For ZnSnO2 (Pmm2), we look for the pressure that brings the lattice parameter b to 5.4213 Å, to within 0.0040 Å, using PET-MAD-S 1.6+D3(BJ) calculations in UPET. Runs can be done only at 0, 2, 4 and 6 GPa, and at no other settings.

The search opens with a run at 0 GPa. The result is 5.4500 Å.
2 GPa comes next, because the value is too high and pressure usually shortens the lattice parameters. This run gives 5.4227 Å.
That falls within tolerance, which finishes the search in two runs.